A target shear modulus among crystals of space group Pmm2

The task is to find, among 12 crystals of space group Pmm2, one with a shear modulus of 13 GPa, give or take 2 GPa. Each candidate is calculated in turn with SevenNet-l3i5 in SevenNet.

The mean nearest-neighbour distance of every candidate is known from previous calculations. Here they are.

```
candidate    mean nearest-neighbour distance (Å)
ZrTiW2Si4                                  2.594
Al2In2Sb3As                                2.667
ZrTaNb2N4                                  2.216
Zn3HgTe3S                                  2.556
HfTi2WSi4                                  2.598
BaZr2PbO6                                  2.209
Al5InSb2As4                                2.556
TiNbW2Si4                                  2.583
Al4NiRh2Ir                                 2.564
InCuAg2                                    2.854
Ba5SrGaBiO2                                2.940
TiTaW2Si4                                  2.586
```

Earlier results for crystals of space group Pmm2 show a pattern. Those with a larger mean nearest-neighbour distance mostly have a lower shear modulus. That helps steer the search.

We start with TiNbW2Si4. The calculation gives 55 GPa. That is too high, so the next candidate should have a larger mean nearest-neighbour distance. The choice is InCuAg2, whose mean nearest-neighbour distance is 2.854 Å. It gives 14 GPa. This crystal is the one the search was looking for.